### Search over pressure for a specified volume per atom of Al3Pt2 (P-3m1)

This memo sets out a search for the pressure giving Al3Pt2 (P-3m1) a volume per atom of 15.469 Å³ within 0.070 Å³, using r2SCAN calculations in the unnamed code. For this study, calculations are possible at 0, 5, 10 and 20 GPa and at no other setting.

A first calculation at 0 GPa yields 15.936 Å³.

Because pressure lowers the volume per atom, a value that is too high points towards 10 GPa. That setting is run next and yields 15.118 Å³.

The last two runs, joined by a straight line, point to about 5.7 GPa. The run at 5 GPa, the nearest available, gives 15.498 Å³.

The result is within tolerance of the target of 15.469 Å³, and the search closes here.

All calculations referred to above are set out below in the order performed.

| pressure (GPa) | volume per atom (Å³) |
|---|---|
| 0 | 15.936 |
| 10 | 15.118 |
| 5 | 15.498 |